We run MACE with MACE-MPA-0 on HfTi3O8 (C222) and change the share of Ti replaced by Zr until the lattice parameter b lands on 9.979 Å, within 0.040 Å. The settings we can actually compute are 0, 33.3, 66.7 and 100 %, and that is the full list.

Running first at 33.3 %, we get 10.196 Å.

That lands above the target. To see which way to go, we run a second time at 0 % and get 9.964 Å.

That falls inside the tolerance around the target, and we are done after two runs.

Interpolating between our runs, exactly 9.979 Å lies at about 2.2 %.